### Finding a crystal with a set elastic constant C13 among crystals of space group P3m1

I search 12 crystals of space group P3m1 for an elastic constant C13 of 42.3 GPa ± 2.0 GPa, calculating one candidate after another with PET-OMAD-S in UPET.

The table below lists the mean nearest-neighbour distance of every candidate, taken from earlier calculations.

| candidate | mean nearest-neighbour distance (Å) |
|---|---|
| Zr2HfCN2 | 2.269 |
| Ga3In2AuBi6 | 2.770 |
| AlIn2SbAs2 | 2.583 |
| In3SbPN | 2.397 |
| Al3In3P2N4 | 2.093 |
| CsAu3IN | 2.406 |
| LaYS3 | 2.775 |
| AlTlPt4P3I3 | 2.515 |
| ZrSi7C8 | 1.906 |
| Zn3HgTe2Se2 | 2.547 |
| ZnCdSe2 | 2.492 |
| Ga2In3AsN6 | 2.016 |

For crystals of space group P3m1, earlier results show mean nearest-neighbour distance and elastic constant C13 mostly moving in opposite directions: a larger mean nearest-neighbour distance usually means a lower elastic constant C13. I pick candidates accordingly.

My first run is for CsAu3IN. The elastic constant C13 is 6.2 GPa.

The result is below the target. Next is Al3In3P2N4, whose mean nearest-neighbour distance is smaller at 2.093 Å. It gives 79.4 GPa.

Fitting a straight line to the last two results gives a mean nearest-neighbour distance of about 2.252 Å. The nearest candidate left is Zr2HfCN2, at 2.269 Å, which gives 153.9 GPa.

Contrary to the rule of thumb, the result for Zr2HfCN2 drifted away from the target. The mean nearest-neighbour distance is not the only factor. Since the result is too high, the next candidate has a larger mean nearest-neighbour distance: In3SbPN, at 2.397 Å, giving 42.6 GPa.

That puts it within the tolerance of the target, so this is the crystal sought, found after four runs.